Objective: one of 9 crystals with the half-Heusler structure with a minimum direct gap of 3.7 eV, to within 0.1 eV. Method: PBEsol0 in PySCF, one candidate per run. All structures had been relaxed with PBEsol prior to these calculations.

Known values of mean atomic mass for all candidates are as follows.

```
candidate  mean atomic mass (u)
TiPtSi                     90.3
TiPtGe                    105.2
LiZnP                      34.4
HfPtSi                    133.9
VFeSb                      76.2
LiZnN                      28.8
LiZnAs                     49.1
ZrPtSi                    104.8
TiPtSn                    120.6
```

The selection is guided by earlier results for crystals with the half-Heusler structure: in these, mean atomic mass and minimum direct gap mostly increase together. The first candidate, ZrPtSi, gives a minimum direct gap of 3.3 eV. The result is too low. Next is a crystal with a higher mean atomic mass: HfPtSi, with 133.9 u. It gives 3.7 eV. This is the crystal that was sought, and the search ends.